At which biaxial strain in the (001) plane does the band gap of SiO2 (P4_12_12) come to 6.018 eV, within 0.010 eV? Calculations with r2SCAN, run in VASP, are used to find out. Before these calculations, the structures had been relaxed using PBEsol. Runs can be carried out at 0, +1.2, +2.4 and +3.6 %, and nowhere in between.

The initial calculation, at +2.4 %, returns 6.085 eV. Too high, but with only one point the direction is unclear. A second run at +1.2 % gives 6.148 eV. On a linear estimate from the two latest runs, the target lies near +3.7 %. The nearest setting is +3.6 %, giving 6.022 eV. This meets the target within the tolerance, so the search is complete after three runs.

The table below gives every run, in chronological order.

```
strain (%)  band gap (eV)
2.4                 6.085
1.2                 6.148
3.6                 6.022
```